The goal is a formation energy of -2.80 eV/atom, within 0.08 eV/atom, among 11 crystals that contain rubidium. The candidates are calculated one by one with MACE-MPA-0 in MACE.

For each candidate, the volume per atom is known from earlier work, and the table below summarises it.

```
candidate            volume per atom (Å³)
RbK3Te4Se (Ima2)                   45.369
CsRbPb2Br6 (Pmn2_1)                39.615
RbNa5 (P-3m1)                      45.194
RbInS2 (P6_3/mmc)                  25.949
Rb2Pd3Te4 (Fddd)                   31.964
RbKNb2O6 (R3m)                     14.069
RbCa4AsO3 (P-6m2)                  24.962
RbIO4 (F-43m)                      24.875
RbLiTa2O6 (Amm2)                   13.185
Rb6PbO5 (I4mm)                     22.462
Rb2K2SeS4 (Cmm2)                   34.065
```

To pick candidates, we rely on what earlier results for crystals that contain rubidium show: those with a larger volume per atom mostly also have a higher formation energy.

The first candidate is RbInS2, and its formation energy comes out as -0.87 eV/atom. The target lies below this value. The next crystal should have a smaller volume per atom, and RbLiTa2O6, at 13.185 Å³, is chosen. Its result is -2.75 eV/atom. This crystal meets the tolerance, and the search closes after two runs.